The question here is which of 13 crystals that contain tellurium has a minimum direct gap of 2.73 eV, to within 0.10 eV. I calculated the minimum direct gap of the candidates one after another with HSE06@PBE, using GPAW. The structures used here had been relaxed with PBEsol in advance.

The following table lists the mean atomic mass, already known for every candidate.

| candidate | structure | mean atomic mass (u) |
|---|---|---|
| Sb2TeS2 | I4_1md | 87 |
| Mg3CdTe4 | Amm2 | 87 |
| Rb2TeO3 | C2/m | 58 |
| KPTeH2O3 | Cm | 31 |
| Zn2CdTe3 | P6_3mc | 104 |
| Bi2Sb2Te5S | Cm | 133 |
| Zn3PbTe2Se2 | Cm | 102 |
| TeSO6 | R-3 | 32 |
| Zn4TeSeS2 | P-4m2 | 67 |
| KNaTe | P4/nmm | 63 |
| Sr3GeTe | P3m1 | 93 |
| Mg2TeSe | P-4m2 | 64 |
| Zn5CdTe5S | P3m1 | 92 |

For crystals that contain tellurium, previous results indicate that the minimum direct gap is mostly smaller when the mean atomic mass is higher. This guided my selection. The first candidate was Bi2Sb2Te5S, for which I obtained a minimum direct gap of 0.30 eV. The value falls short of the target. I therefore chose a candidate with a lower mean atomic mass, namely Mg3CdTe4 (87 u), and obtained 2.56 eV. That is too low. Moving to a lower mean atomic mass, I calculated Zn4TeSeS2, whose mean atomic mass is 67 u, and found 1.96 eV. With Zn4TeSeS2, the value went the wrong way, despite the rule of thumb. I conclude that the mean atomic mass is not all that counts, and I continued with the remaining candidates. With the result too low, I selected Rb2TeO3, which has a lower mean atomic mass of 58 u. It yielded 4.99 eV. A straight line through the last two results puts the target at a mean atomic mass of about 65 u. Of the remaining candidates, Mg2TeSe comes closest, at 64 u, and it gave 2.76 eV. This matches the target of 2.73 eV within the tolerance, so the search ended here after five runs.